### Finding the biaxial strain in the (001) plane that gives HfGeO4 (Cmmm) a chosen minimum direct gap

Our goal: tune the biaxial strain in the (001) plane until the minimum direct gap of HfGeO4 (Cmmm) comes to 1.420 eV, to within 0.005 eV. Each run is an LDA calculation done in SIESTA. The list of possible settings is short: -1, 0, +1 and +2 %. Nothing outside that list can be run.

The first run is at +1 %, and it gives 1.381 eV. That falls short of the target. Since one run can't show the direction, we also try 0 %, which gives 1.417 eV. That is within the tolerance of the target, so the search ends here.